The lattice parameter a of Cd2Ge2As3P (C2) is to be brought to 13.4116 Å, within 0.1000 Å, by choosing the share of As replaced by Bi. PET-OMat-S calculations in UPET are used. The possible settings are 0, 33.3, 66.7 and 100 %. Values between them were not calculated.

The first run is made at 0 %. The result is 12.7699 Å.

A result that is too low at an extreme setting leaves settings on one side only. The search therefore continued with 66.7 %. This run gave 13.6776 Å.

By a linear estimate, the target lies at about 47 %. The run is made at 33.3 %, the nearest possible setting. It yields 12.9940 Å.

The search ended without a suitable setting. The settings 33.3 % and 66.7 % are neighbours, and the target lies between their results. Neither result is within the tolerance. The closest is 66.7 %, with 13.6776 Å. Linear interpolation places the target of 13.4116 Å at about 54 %.